### Finding the strain along [100] under uniaxial stress at which Sr2ZrHfN4 (C2/m) attains a chosen density

At what strain along [100] under uniaxial stress does Sr2ZrHfN4 (C2/m) reach a density of 6.99 g/cm³, within 0.01 g/cm³? I addressed this with a series of PET-OMat-S calculations in UPET. Calculations can be carried out only at the following settings: 0, +1.5, +3 and +4.5 %.

The initial calculation at 0 % resulted in 7.13 g/cm³.
It is known that stretching a crystal usually lowers its density. As my value so far was too high, I moved to +3 %, where the calculation gave 6.99 g/cm³.
This is close enough to 6.99 g/cm³ to fall within the tolerance, so no further runs were needed.